Finding the biaxial strain in the (100) plane that gives Cd3HgSe2S2 (Pmm2) the wanted volume per atom

We seek the biaxial strain in the (100) plane at which Cd3HgSe2S2 (Pmm2) attains a volume per atom of 26.734 Å³ to within 0.040 Å³, determining it through PBE+D3(BJ) calculations in CP2K 2026.2. In practice this question can only be addressed at -1.5, -0.75, 0, +0.75 and +1.5 %, since these are the only settings at which runs are possible.

The search begins at +0.75 %, where the result is 27.316 Å³. The result so far was too high, and since stretching a crystal usually gives it more volume, the next run used 0 %, which gave 27.124 Å³. The last two results, joined by a straight line, point to a setting of about −1.52 %. The nearest one, −1.5 %, gives 26.747 Å³. This value is within the tolerance of the target, so no further runs were needed, and the search was complete after three runs.